Using VASP and r2SCAN, the effective electron mass of 9 crystals of space group Cmcm that contain iodine is calculated one candidate at a time until a value of 0.658 mₑ within 0.010 mₑ is found. The table below lists the band gap of each candidate, taken from earlier calculations.

```
candidate  band gap (eV)
AgPbI3               1.9
SrTlI3               3.8
TlPbI3               2.5
CsBaI3               4.1
CsAg2I2Br            2.7
InI                  1.5
InPbI3               2.2
CsCu2I3              2.6
CsCaI3               4.0
```

Earlier results for crystals of space group Cmcm that contain iodine show that those with a larger band gap mostly have a larger effective electron mass. For crystals of space group Cmcm that contain iodine, this is used to guide the choice. The first candidate is SrTlI3, with a calculated effective electron mass of 0.517 mₑ. A larger band gap is sought because the last value is too low. The candidate CsBaI3 (4.1 eV) is taken and gives 0.707 mₑ. The last two results, joined by a straight line, point to a band gap of about 4.0 eV. The candidate CsCaI3, with 4.0 eV, lies closest and gives 0.657 mₑ. The target of 0.658 mₑ is met, so this is the crystal that was looked for.